Matching a given mean nearest-neighbour distance among crystals that contain copper

Which of 9 crystals that contain copper has a mean nearest-neighbour distance of 2.39 Å, within 0.02 Å? To answer this, the mean nearest-neighbour distance is computed for each candidate in turn, with PBE in the unnamed plane-wave code. The mean atomic mass of each candidate is already known and is listed below.

\begin{tabular}{lrr}
\hline
candidate & structure & mean atomic mass (u) \\
\hline
InCu & R-3m & 89.2 \\
Cu2Au4Pd3Sb3 & P3m1 & 133.3 \\
ZrZnCu2S4 & I-4 & 51.5 \\
CdCu2SnS4 & I-42m & 60.8 \\
AlCu2Ag & Cmmm & 65.5 \\
Li4CuAgAs2 & R3m & 43.6 \\
CsCu2I3 & Cmcm & 106.8 \\
In2CuAg4Pd & Pmm2 & 103.9 \\
Zr5CuSn3 & P6\_3/mcm & 97.3 \\
\hline
\end{tabular}

Previous results for crystals that contain copper show mean atomic mass and mean nearest-neighbour distance rising together in most cases, those with a higher mean atomic mass having a larger mean nearest-neighbour distance. This was used to direct the search.

The first candidate is InCu, with a calculated mean nearest-neighbour distance of 2.80 Å. To lower the result, a candidate with a lower mean atomic mass is selected: ZrZnCu2S4 (51.5 u), giving 2.34 Å. By a straight line through the last two points, the target corresponds to a mean atomic mass of about 55.6 u. CdCu2SnS4, with 60.8 u, is the closest of the remaining crystals and gives 2.38 Å. Its value lies within the tolerance, and it is thus the crystal sought.